Goal: find a crystal among 13 crystals that contain zirconium with a density of 9.46 g/cm³ ± 0.20 g/cm³. Each candidate gets its own PBE run in VASP 6.6.1. Known mean atomic mass for all candidates:

| candidate | structure | mean atomic mass (u) |
|---|---|---|
| Zr2Nb | cubic Laves | 91.78 |
| Zr4Al2C | I4/mmm | 61.55 |
| ZrTlF6 | Fm-3m | 51.20 |
| ZrC | R3m | 51.62 |
| ZrTa2N4 | I4/mmm | 72.74 |
| Zr2P3 | P-3m1 | 55.07 |
| ZrS2 | P4_2/mnm | 51.78 |
| Mg3ZrN | Pm-3m | 35.63 |
| ZrB | Immm | 51.02 |
| Zr11Os4 | Fm-3m | 117.63 |
| Zr3Si | Cu3Au type | 75.44 |
| ZrHfS3 | P4/mmm | 73.18 |
| La2ZrO3 | Cmmm | 69.51 |

For crystals that contain zirconium, previous results show the density is mostly higher where the mean atomic mass is higher. We use this to pick the next candidate.

The first run is for Zr3Si: 6.26 g/cm³.

That's too low, so next is a crystal with a higher mean atomic mass: Zr11Os4, at 117.63 u. It gives 9.54 g/cm³.

That is the one. Finished after two runs.